**Choosing the biaxial strain in the (001) plane that gives Hf3N4 (I-43d) a wanted volume per atom**

The question here is at which biaxial strain in the (001) plane the volume per atom of Hf3N4 (I-43d) reaches 15.668 Å³, within 0.007 Å³, and we answer it with SevenNet-l3i5 calculations in SevenNet. We're limited here, because the only settings available for a run are 0, +0.8, +1.6 and +2.4 %.

The first run is at +0.8 %, and it comes out at 15.722 Å³. What we have so far is too high. Physics helps here: stretching a crystal usually gives it more volume. Following that, the next setting is 0 %, and it gives 15.672 Å³. That is within the tolerance of the target, so the search stops here.